For SiC (P6_3mc), the biaxial strain in the (0001) plane giving a maximum zone-centre phonon frequency without LO shift of 903.69 cm⁻¹, within 1.00 cm⁻¹, is located through PBEsol calculations in VASP 6.6.1. Runs are possible only at -1, -0.5, 0, +0.5 and +1 %.

At 0 %, the result is 905.57 cm⁻¹.

The value is above target. To find the direction, the next run is at -1 %: 916.06 cm⁻¹.

Reversing direction to +0.5 % gives 900.68 cm⁻¹.

Look at 0 % and +0.5 %. No other setting lies between them. The target of 903.69 cm⁻¹ falls between their results. But both results miss the tolerance. So the search ends with 0 % as the closest, at 905.57 cm⁻¹. Drawing a straight line between the two results gives about +0.19 %.